Which of 10 crystals that contain zirconium reaches a density of states near the Fermi level of 0.39 states/eV per atom, within 0.02 states/eV per atom? To answer this, the density of states near the Fermi level is calculated with LDA in VASP, one candidate after another.

The table below gives the volume per atom of the candidates, taken from earlier calculations.

```
candidate   structure  volume per atom (Å³)
ZrNb2C3         P-3m1                  11.5
ZrMoN2          P-3m1                  10.7
ZrNbC            P2/m                  15.0
ZrCrN2         P4/mmm                  10.3
ZrHfNi2Si4         Pm                  13.7
Zr2CN            Pnnm                  12.1
Zr6TiTe2        P-62m                  20.8
ZrNi2Sb      P6_3/mmc                  15.2
Zr4HfCN4         R-3m                  11.7
ZrAgIr4         F-43m                  16.0
```

Previous results for crystals that contain zirconium suggest a common trend: where the volume per atom is larger, the density of states near the Fermi level is mostly higher as well, and the search draws on this. The search begins with ZrNi2Sb, whose density of states near the Fermi level comes out as 0.72 states/eV per atom. The result is too high, so a candidate with a smaller volume per atom is needed, and Zr4HfCN4, at 11.7 Å³, gives 0.30 states/eV per atom. A linear estimate based on the last two results suggests a volume per atom of about 12.4 Å³. Of the remaining crystals, Zr2CN (12.1 Å³) lies nearest to this, and its result is 0.38 states/eV per atom. This is accordingly the crystal that the search set out to find.